To find the biaxial strain in the (10-10) plane that gives GaCuS2 (P3m1) a density of 4.39 g/cm³ within 0.01 g/cm³, I ran a series of PET-OMAD-S calculations with UPET 0.3.1. I could run the calculations only at the following settings: -2, -1, 0, +1 and +2 %.

A first run at +2 % resulted in 4.35 g/cm³. The last result was too low, and because stretching a crystal usually lowers its density, the following run used +1 %. It returned 4.39 g/cm³. Since this value lies within the tolerance, no further runs were needed, and the search took two runs in total.